Calculations with r2SCAN in the unnamed plane-wave code are made, one candidate after another, to find which of 11 crystals of space group Ccce reaches a volume per atom of 29.48 Å³ within 0.60 Å³.

The candidates, together with their known mean atomic mass, are as follows:

| candidate | mean atomic mass (u) |
|---|---|
| PdSn4 | 116 |
| Ga4Ag | 77 |
| AuSn4 | 134 |
| Ga4Au | 95 |
| AuPb4 | 205 |
| AuSi4 | 62 |
| CuSi4 | 35 |
| PdSi4 | 44 |
| AuBi4 | 207 |
| AuGe4 | 97 |
| In4Au | 131 |

For crystals of space group Ccce, previous results indicate that the volume per atom is mostly larger where the mean atomic mass is higher. The choice of the next candidate is based on this trend.

Ga4Au is calculated first and gives 18.41 Å³.

As the result falls short of the target, the next candidate should have a higher mean atomic mass. AuBi4, with 207 u, gives 30.14 Å³.

A straight line through the last two results places the target at a mean atomic mass of about 201 u. Of the remaining candidates, AuPb4 comes nearest (205 u), and it gives 29.15 Å³.

This value agrees with the target of 29.48 Å³ within the tolerance, so this crystal is the one sought.